Our task is to find, among 13 crystals of three elements, a crystal with an effective hole mass of 0.67 mₑ, within 0.02 mₑ. Each candidate is calculated in turn with PBE+D3, using GPAW 26.7.0.

The table below gives the minimum direct gap of every candidate, taken from earlier calculations.

| candidate | structure | minimum direct gap (eV) |
|---|---|---|
| CsGeI3 | R3m | 0.84 |
| ZnSiN2 | R3m | 0.66 |
| AlGaTe2 | P3m1 | 0.91 |
| CsGeBr3 | R3m | 1.00 |
| Al2InAs3 | P3m1 | 0.78 |
| AlInO3 | R-3c | 2.12 |
| Ca2PI | R-3m | 1.88 |
| InAlN2 | P3m1 | 0.93 |
| In4Se3S | P3m1 | 0.36 |
| SnSeS | P3m1 | 1.31 |
| Al2InSb3 | P3m1 | 0.62 |
| ZnSiN2 | P3m1 | 0.69 |
| Al3SbAs2 | P3m1 | 0.71 |

Since earlier results for crystals of three elements mostly pair a larger minimum direct gap with a larger effective hole mass, we can use the minimum direct gap to steer the search among these candidates.

1. Beginning with In4Se3S, we find an effective hole mass of 0.14 mₑ.
2. To raise the result, a candidate with a larger minimum direct gap is selected: CsGeBr3 (1.00 eV), giving 0.13 mₑ.
3. Against the rule of thumb, the result for CsGeBr3 moved away from the target, so the minimum direct gap alone does not settle the matter. We proceed with the next step. Since the value is too low, the search turns to a larger minimum direct gap, choosing Ca2PI (1.88 eV). It gives 0.68 mₑ.

With this result inside the tolerance, we have found the crystal we were looking for.